## Selecting a crystal with a set elastic constant C11 from crystals of space group P3m1

Which of 11 crystals of space group P3m1 has an elastic constant C11 of 80 GPa, within 3 GPa? Candidates are calculated one at a time with PET-OMat-S+D3(BJ) in UPET 0.3.1.

Each candidate's mean nearest-neighbour distance, as obtained in earlier calculations, is given here.

```
candidate    mean nearest-neighbour distance (Å)
Be2SbI                                     2.409
Ga7InTe3Se5                                2.533
Zn3HgSe4                                   2.477
Zn6Te2Se3S                                 2.455
Zn2BeS3                                    2.205
SiSeS                                      2.369
Mg4Te3Se                                   2.691
Hg3Te2Se                                   2.756
Al3Ga5Se8                                  2.468
Be2AsI                                     2.249
Ga8Te2Se3S3                                2.457
```

Earlier results for crystals of space group P3m1 indicate that those with a larger mean nearest-neighbour distance mostly have a lower elastic constant C11, and the search uses this.

The first candidate is Mg4Te3Se, with an elastic constant C11 of 55 GPa. To raise the result, Ga7InTe3Se5 is tried, with a smaller mean nearest-neighbour distance of 2.533 Å. It gives 75 GPa. A straight line through the last two results puts the target at a mean nearest-neighbour distance of about 2.494 Å. Of the remaining candidates, Zn3HgSe4 comes nearest (2.477 Å) and gives 84 GPa. After three runs, the search stops with no crystal found. The results and the guiding rule place the required mean nearest-neighbour distance between 2.477 Å and 2.533 Å. None of the remaining candidates lies there, and the nearest value obtained is 84 GPa, for Zn3HgSe4.